Matching a target transverse strain in MgCu2 (I4/mmm) through the strain along [100] under uniaxial stress

The question is at which strain along [100] under uniaxial stress the transverse strain of MgCu2 (I4/mmm) reaches -1.5 %, within 0.2 %. I answered it with calculations using PBE in VASP 6.6.1. Runs were only possible at -3, -1.5, +1.5 and +3 %, so the answer is limited to those points.

First try: +1.5 %, which gives -0.8 %. Given that a crystal that is stretched in one direction usually shrinks across it and that the result is too high, +3 % is next. That run returned -1.5 %. That is within tolerance of the target, so the search stops here.